## A crystal with a set effective hole mass, sought among crystals that contain silicon

The task is to find, among 9 crystals that contain silicon, a crystal whose effective hole mass is 2.212 mₑ, with a tolerance of 0.070 mₑ. Each candidate is calculated in turn using LDA in VASP. The table below lists the minimum direct gap of each candidate, taken from earlier calculations.

| candidate | structure | minimum direct gap (eV) |
|---|---|---|
| SiGeSn2O8 | Cmm2 | 1.696 |
| MgZnSi2O6 | R3 | 5.000 |
| Si7GeC8 | P3m1 | 2.841 |
| La2Si3O9 | P6_3/m | 4.556 |
| Si3GeC2 | Cmc2_1 | 1.360 |
| HfTiSiGeO8 | I-4m2 | 3.125 |
| Si3GeO8 | C2 | 4.810 |
| MgSiN2 | Pna2_1 | 4.742 |
| SiGe3O8 | Immm | 2.563 |

The choice is guided by earlier results for crystals that contain silicon, in which those with a larger minimum direct gap mostly have a larger effective hole mass as well.

For the first candidate, SiGe3O8, the effective hole mass comes out at 1.240 mₑ.

The result is below the target. We therefore move to a larger minimum direct gap and take La2Si3O9 (4.556 eV), which gives 2.634 mₑ.

The result is above the target. We therefore move to a smaller minimum direct gap and take HfTiSiGeO8 (3.125 eV), which gives 2.165 mₑ.

This crystal meets the requirement, and the search is complete.